In this example we had 11 films that contain gallium and wanted to find one with an ionisation energy of 4.49 eV, within 0.03 eV. We calculated the ionisation energy with PBE in VASP, one candidate at a time. Before starting, we collected the mean nearest-neighbour distance of every candidate from earlier calculations, as shown in the following table.

| candidate | crystal structure | film | mean nearest-neighbour distance (Å) |
|---|---|---|---|
| Al4GaAs2P3(100) | Imm2 | 5.9 Å | 2.3820 |
| Ga5SbAs2P2(11-20) | R3m | 8.1 Å | 2.4290 |
| AlGa2P3(11-20) | P3m1 | 7.8 Å | 2.3535 |
| AlGa2P2N(010) | Cm | 7.3 Å | 2.0483 |
| AlGa2In3N6(10-10) | P31m | 5.1 Å | 1.9453 |
| AlGa4P5(100) | Imm2 | 5.8 Å | 2.3592 |
| Ga3AlN4(11-20) | P3m1 | 8.0 Å | 1.8923 |
| GaAl3N4(010) | Cm | 7.9 Å | 1.8586 |
| Ga2InSbAs2(11-20) | P3m1 | 4.3 Å | 2.5187 |
| GaIn2Sb3(010) | Imm2 | 6.9 Å | 2.7803 |
| AlGa5N6(10-10) | P31m | 4.8 Å | 1.8758 |

We used a trend seen in earlier results for films that contain gallium: those with a larger mean nearest-neighbour distance mostly had a lower ionisation energy. This guided which candidate we picked.

1. We started with Al4GaAs2P3(100). Its ionisation energy was 5.46 eV.
2. The last value was too high, so we looked for a larger mean nearest-neighbour distance. With 2.7803 Å, GaIn2Sb3(010) fit, and it gave 4.49 eV.

Since this matched the target of 4.49 eV closely enough, we had found the crystal we wanted.